## What share of Zr replaced by Ti gives Zr2N2O (I4/mmm) the mean nearest-neighbour distance we want?

At which share of Zr replaced by Ti does the mean nearest-neighbour distance of Zr2N2O (I4/mmm) reach 1.9082 Å, give or take 0.0020 Å? Calculations with MACE-MPA-0 in MACE can answer that. The possible settings are 0, 25, 50, 75 and 100 %. Runs at other values are not an option.

The search opens at 75 %, with a result of 1.9137 Å. That is too high, and a single run does not show which way to go, so the next run is at 50 %. It gives 1.9549 Å. The last step made things worse, so the search turns back to 100 % on the other side. There the result is 1.9039 Å. Neither 75 % nor 100 % works. These neighbouring settings give results on either side of the target of 1.9082 Å, but both fall outside the tolerance. The best we can do is 100 %, which gives 1.9039 Å, while a straight line between the two results crosses the target at about 89 %.